### Finding the biaxial strain in the (001) plane at which KMgSb (P4/nmm) has the density we want

Here is the question. At which biaxial strain in the (001) plane does the density of KMgSb (P4/nmm) reach 3.27 g/cm³, within 0.01 g/cm³? We answer it with PBE calculations in VASP 6.6.1. Nothing between the listed points is computed. The available settings are -3, -2, -1 and 0 %.

At 0 %, the first run gives 3.14 g/cm³.

The value came out too low. What we know is that stretching a crystal usually lowers its density. So -1 % is the sensible next step. It gives 3.18 g/cm³.

Draw a straight line through the last two runs. It hits the target at about -3.2 %. The nearest setting we can use is -3 %, and it gives 3.27 g/cm³.

This is close enough. The run at -3 % gives 3.27 g/cm³. The search needed three runs.